## Tuning the band gap of B2PN (Amm2) through the pressure

For B2PN (Amm2), we search for the pressure that gives a band gap of 0.93 eV, within 0.01 eV, using rVV10 as implemented in the unnamed code. We compute this quantity only at 0, 1, 2 and 3 GPa.

Starting at 2 GPa, we obtain a value of 0.98 eV.

This is too high, and a single run does not show which way to go, so we add a second run at 1 GPa, which gives 1.04 eV.

A linear estimate from the last two runs puts the target near 2.8 GPa, so we run at 3 GPa, the closest available setting, and obtain 0.93 eV.

This run satisfies the tolerance and completes the search.